Goal: a band gap of 3.138 eV, with a tolerance of 0.200 eV. Candidates: 12 crystals of space group Pna2_1. Method: PBEsol in the unnamed plane-wave code, one crystal per run.

Earlier calculations give the volume per atom of each candidate:

```
candidate,volume per atom (Å³)
NaInS2,26.7
CdGeN2,13.0
CdSiN2,11.8
LiInS2,22.5
ScAlN2,11.9
MnSiN2,10.4
InAgS2,23.9
Sc2O3,12.2
Al2O3,9.0
CdP2,22.8
BeSiN2,8.3
Ga2O3,10.2
```

The choice rests on earlier results for crystals of space group Pna2_1. There, the band gap is mostly smaller where the volume per atom is larger.

The first candidate is Ga2O3. Its band gap comes out as 2.336 eV. Too low. A crystal with a smaller volume per atom comes next: BeSiN2, at 8.3 Å³. It gives 4.960 eV. The last two points suggest, on a straight line, a volume per atom of about 9.6 Å³. With 9.0 Å³, Al2O3 is the closest remaining choice, giving 4.946 eV. The search ends without a match. Judging by the results so far and the rule behind the search, the wanted crystal should have a volume per atom between 9.0 Å³ and 10.2 Å³. None of the untried candidates falls in that range. The closest result was that of Ga2O3, at 2.336 eV.